The biaxial strain in the (0001) plane at which the mean nearest-neighbour distance of NbMoSe4 (P-6m2) reaches 2.5655 Å, within 0.0010 Å, is determined from rev-vdW-DF2 calculations performed with VASP 6.6.1. Calculations were restricted to -3.6, -2.4, -1.2 and 0 %.

The search is started at −3.6 %, where 2.5515 Å is obtained.
The current value was too low. Given that stretching a crystal usually moves its atoms apart, a run at −2.4 % was carried out, and 2.5583 Å was found.
The target is estimated at roughly −1.1 % by a straight line through the last two points. The calculation is performed at the nearest available setting, −1.2 %, giving 2.5655 Å.
The result falls within the tolerance, and the search was terminated at this point.